My goal was to find, among 10 crystals of three elements, one whose effective electron mass comes to 0.317 mₑ within 0.020 mₑ. I ran PBE calculations in Quantum ESPRESSO 7.5 for one candidate at a time.

From earlier calculations, the minimum direct gap of each candidate is already known:

| candidate | minimum direct gap (eV) |
|---|---|
| Mg3TeS2 (P3m1) | 1.3 |
| Cd5Te2S3 (I-4m2) | 0.4 |
| RbLiH2 (P4/mmm) | 2.0 |
| ScAlO3 (Cc) | 4.2 |
| Ga7AsP6 (Imm2) | 1.3 |
| Li4Br3Cl (Pm-3m) | 5.2 |
| Sc4GaN5 (R-3m) | 1.4 |
| MgGeN2 (R-3m) | 2.7 |
| SnSiO4 (F-43m) | 2.8 |
| Sc6InN7 (Immm) | 0.5 |

Among crystals of three elements, a larger minimum direct gap has mostly gone with a larger effective electron mass in earlier results. I let that steer which candidate to try. First up was Mg3TeS2, at 0.236 mₑ. Too low. Next I took RbLiH2, whose minimum direct gap is larger (2.0 eV), and got 0.593 mₑ. Joining the last two results with a straight line, I expected the target at a minimum direct gap of roughly 1.5 eV. So I took Sc4GaN5 (1.4 eV) and got 0.320 mₑ. So this is the crystal I was looking for, and I stopped after three runs.